We look for a crystal with a density of states near the Fermi level of 0.440 states/eV per atom, within 0.020 states/eV per atom, among 10 crystals of space group I4/m, calculating one candidate after another with PBE in GPAW 26.7.0. Earlier calculations already give the mean nearest-neighbour distance of each candidate, as the table below shows.

```
candidate	mean nearest-neighbour distance (Å)
Zr4HfN5	2.2735
Ta4C5	2.1657
Ni4Mo	2.5368
Li4NbO4	1.9540
CrAu4	2.8898
Re5As4	2.5179
RuSnPb2O6	2.1398
Nb4N5	2.1120
Sr2TiIrS6	2.5127
Sr2TiNbO6	2.1396
```

Previous results for crystals of space group I4/m suggest a useful rule: where the mean nearest-neighbour distance is larger, the density of states near the Fermi level is mostly higher too. The search makes use of this.

The search opens with Sr2TiNbO6, and the result is 0.222 states/eV per atom.

Since the value is below the target, a crystal with a larger mean nearest-neighbour distance comes next. Zr4HfN5, whose mean nearest-neighbour distance is 2.2735 Å, yields 0.349 states/eV per atom.

That is too low, so the next candidate should have a larger mean nearest-neighbour distance: Re5As4, with 2.5179 Å. It gives 0.674 states/eV per atom.

To bring the value down, the next choice has a smaller mean nearest-neighbour distance: Sr2TiIrS6, at 2.5127 Å, giving 0.438 states/eV per atom.

With that result, the search has found its crystal, after four runs.